For CdSe (zinc blende), we look for the biaxial strain in the plane normal to [001] at which the pressure comes to 0.6 GPa, allowing 0.1 GPa either way. We use PBEsol in the unnamed plane-wave code for each calculation. The available settings are -2, -1, +0.5, +1.5 and +3 %, and runs can only be done at these values.

The first run, at +0.5 %, gives -0.1 GPa. So far the value is too low. Here some physics helps: stretching a crystal lowers the pressure in it. Following that, we try -2 % and get 0.6 GPa. We have hit the target of 0.6 GPa closely enough, so no more runs are needed. In total the search took two runs.